### A screen of crystals of space group Cm that contain sulfur for a chosen density

Which of 10 crystals of space group Cm that contain sulfur has a density of 7.054 g/cm³, within 0.100 g/cm³? To answer this, we run r2SCAN+rVV10 calculations in the unnamed code, one candidate at a time. The following table gives the mean atomic mass for each candidate, which is known before the search.

```
candidate      mean atomic mass (u)
Sc2TeSeS                       65.7
TiPdMoS6                       49.2
Sn3Pb3Te2SeS3                 117.3
Mo2Te3S                       101.1
Pd2SiGeS6                      50.6
Ge7SnS8                        55.2
Mo4Te5S3                       93.2
W4Te5S3                       122.5
BiSbS3                         85.4
NbMoS4                         52.8
```

Earlier results for crystals of space group Cm that contain sulfur show that those with a higher mean atomic mass mostly have a higher density. I use this to guide the choice. For the first candidate, Pd2SiGeS6, we obtain 3.985 g/cm³. This is below the target, so we pick a crystal with a higher mean atomic mass next: Mo4Te5S3, with a mean atomic mass of 93.2 u. It gives 6.702 g/cm³. A straight line through the last two results places the target at a mean atomic mass of about 98.7 u. Of the remaining candidates, Mo2Te3S comes closest (101.1 u), and it gives 7.013 g/cm³. The search stops here, after three runs, because this crystal meets the target closely enough.